Search over biaxial strain in the (001) plane for Al6CoPtRu4 (P4/mmm): the density should come to 8.604 g/cm³ within 0.010 g/cm³. Calculations: r2SCAN, VASP. Runs are limited to -1, -0.5, 0, +0.5 and +1 %.

At 0 % the calculation gives 8.652 g/cm³.

The last result is too high, and stretching a crystal usually lowers its density. The next run therefore uses +1 % and gives 8.547 g/cm³.

From a linear estimate, the target lies at about +0.46 %. Running the nearest setting, +0.5 %: 8.600 g/cm³.

That lies close enough to the target of 8.604 g/cm³, and the search stops here after three runs.

All runs described above are listed below in the order in which they were made.

| strain (%) | density (g/cm³) |
|---|---|
| 0 | 8.652 |
| 1 | 8.547 |
| 0.5 | 8.600 |